Sought is a crystal among 14 crystals of space group P3m1 whose volume per atom lies within 0.8 Å³ of 24.4 Å³. Calculations use PBEsol in GPAW 26.7.0, one candidate after another. The table gives the known mean atomic mass of the candidates:

| candidate | mean atomic mass (u) |
|---|---|
| MoSi4C5 | 27 |
| Cd4Te2SeS | 102 |
| MgSnO2 | 44 |
| Ge2Sn9C | 102 |
| CaMgTe2 | 80 |
| Al3NiCu | 41 |
| Cd2SO | 68 |
| GePbC | 97 |
| GePb2Te3 | 145 |
| BSbP2 | 49 |
| K10Au2As3P | 65 |
| Al6SbAs5 | 55 |
| Cu4TeSeS2 | 66 |
| Cd5HgS6 | 80 |

Earlier results for crystals of space group P3m1 show that those with a higher mean atomic mass mostly have a larger volume per atom. This guides the choice of the next candidate.

1. Starting with Cd4Te2SeS, the result is 29.9 Å³.
2. That is too high, so a crystal with a lower mean atomic mass comes next: CaMgTe2, with a mean atomic mass of 80 u. It gives 38.0 Å³.
3. The result for CaMgTe2 moved away from the target, against the rule of thumb, so mean atomic mass is not all that counts. The search continues. Since the value is too high, the search moves to a lower mean atomic mass. The choice is MoSi4C5 (27 u), which gives 10.9 Å³.
4. By a linear estimate from the last two results, the target lies at a mean atomic mass near 53 u. Closest among the rest is Al6SbAs5, at 55 u, which gives 23.9 Å³.

That matches the target of 24.4 Å³, and the search stops after four runs.